## Finding the strain along [110] under uniaxial stress that gives Sn (diamond) a target volume per atom

The question here is which strain along [110] under uniaxial stress brings the volume per atom of Sn (diamond) to 34.71 Å³ within 0.02 Å³, and we address it with PBEsol in Quantum ESPRESSO 7.5. Runs were possible at -2.4, -1.6, -0.8 and 0 % and at no other settings, which limits the question to these points.

The first run, at 0 %, gives 34.78 Å³. The value so far was too high. Because stretching a crystal usually gives it more volume, the next run used -0.8 %, which gave 34.71 Å³. This meets the target of 34.71 Å³ within the tolerance, and the search stops.